Screening of crystals that contain nitrogen for a chosen minimum direct gap

Using VASP with HSE06, minimum direct gap is calculated candidate by candidate to find which of 13 crystals that contain nitrogen reaches 6.1 eV within 0.1 eV. The structures used here come from relaxations with r2SCAN+rVV10.

The mean atomic mass of each candidate is already known and listed below.

| candidate | mean atomic mass (u) |
|---|---|
| CuAgC4N6 (Amm2) | 25.29 |
| GaB2N3 (C2/m) | 22.23 |
| AlBPN (Pmm2) | 20.69 |
| H2C9S2I2N2 (P-1) | 26.83 |
| InBN2 (P-6m2) | 38.41 |
| B3SbN2 (R32) | 30.37 |
| GaIn2N3 (Cmcm) | 56.90 |
| BN (R3m) | 12.41 |
| B3PN2 (R32) | 15.24 |
| AlB2N3 (C2/m) | 15.10 |
| GaBPN (Pmm2) | 31.38 |
| Ga2PN (Amm2) | 46.11 |
| Al2B2PN3 (P-6m2) | 18.57 |

The choice of candidates relies on a trend from earlier results for crystals that contain nitrogen: a higher mean atomic mass mostly goes with a smaller minimum direct gap. We begin with CuAgC4N6, obtaining 3.6 eV. Next is AlB2N3, whose mean atomic mass of 15.10 u is lower. Its result is 4.4 eV. A lower mean atomic mass is needed, and BN (12.41 u) is calculated next, returning 6.1 eV. With this, the crystal sought is found after three runs.